# Screening crystals that contain calcium for a given minimum direct gap

Among 10 crystals that contain calcium, a crystal with a minimum direct gap of 3.227 eV is sought, with a tolerance of 0.070 eV. Each candidate is calculated in turn, using MS2 in GPAW 26.7.0. Each crystal structure had first been relaxed using PBEsol.

The following table lists the mean atomic mass, which is known for every candidate.

| candidate | structure | mean atomic mass (u) |
|---|---|---|
| CaMgAsI | Pmm2 | 66.55 |
| CaCdAsI | Pmm2 | 88.58 |
| Ca2AlSbO6 | Fm-3m | 32.49 |
| CaZn3O4 | P-43m | 37.53 |
| CaZr2SnO6 | P4/mmm | 43.72 |
| CaAs2O6 | P-31m | 31.77 |
| CaZnHgTe3 | P3m1 | 114.81 |
| CaZnAsI | Pmm2 | 76.82 |
| Ca2TiSnO6 | P4/mmm | 34.27 |
| CaHgAsI | Pmm2 | 110.62 |

The choice of candidates rests on earlier results for crystals that contain calcium. In these, the minimum direct gap is mostly smaller where the mean atomic mass is higher.

The search starts with CaZn3O4, which gives 1.512 eV. Being below the target, this calls for a candidate with a lower mean atomic mass. CaAs2O6, at 31.77 u, gives 4.318 eV. Line through the last two results: mean atomic mass ≈ 34.01 u. Nearest candidate left is Ca2TiSnO6 at 34.27 u. It gives 2.947 eV. Since the result is too low, Ca2AlSbO6 is chosen next for its lower mean atomic mass of 32.49 u. It yields 3.237 eV. This value is within the tolerance. The search thus ends after four runs with this crystal.